Screening films with (110) faces for a target work function

Sought is the one among 12 films with (110) faces whose work function equals 2.816 eV within 0.060 eV. Each candidate is calculated in turn with PBE using VASP.

Known values of mean nearest-neighbour distance, from earlier calculations, are collected in the table below for all candidates.

| candidate | crystal structure | film | mean nearest-neighbour distance (Å) |
|---|---|---|---|
| AlNi(110) | CsCl type | 10.2 Å | 2.4679 |
| Al2Pt(110) | antifluorite | 12.6 Å | 2.5370 |
| MgPb(110) | P4/mmm | 13.1 Å | 3.2113 |
| TiRu(110) | CsCl type | 4.4 Å | 2.5275 |
| Ca(110) | fcc | 9.6 Å | 3.8537 |
| CaB6(110) | Pm-3m | 14.7 Å | 1.8600 |
| Ni3Se4(110) | C2/m | 10.4 Å | 2.3525 |
| ZrHfZn2(110) | P4mm | 4.3 Å | 2.7897 |
| Hf2Ta5B7(110) | – | 11 Å, Hf at the surface | 2.2834 |
| InAu(110) | P4/mmm | 13.4 Å | 2.9793 |
| CoSi2(110) | fluorite | 9.5 Å | 2.3065 |
| Al2Ru(110) | I4/mmm | 8.9 Å | 2.5666 |

Guiding the choice is a trend seen in earlier results for films with (110) faces: a larger mean nearest-neighbour distance mostly goes with a smaller work function. The first candidate is TiRu(110), with a work function of 4.383 eV. For Ca(110), chosen for its larger mean nearest-neighbour distance of 3.8537 Å after a result that was too high, the calculation gives 2.828 eV. That is close enough to 2.816 eV, so the search stops after two runs.